# Finding the volume per atom for a target pressure in Fe (Pm-3m)

This run series determines the volume per atom at which the pressure of Fe (Pm-3m) reaches 22.0 GPa, within 2.0 GPa. Each run is a PBEsol calculation in the unnamed plane-wave code. The available settings are limited to 10.294, 10.742, 11.189 and 12.532 Å³.

A first calculation is made at 11.189 Å³. It returns 0.0 GPa. The current value is too low. It is known that a smaller volume means a higher pressure. The search therefore moves to 10.742 Å³, which gives 10.3 GPa. A linear estimate from the last two runs puts the target near 10.23 Å³. The closest setting that can be used is 10.294 Å³. It gives 23.2 GPa. The result is close enough to the target. The search finishes after three runs.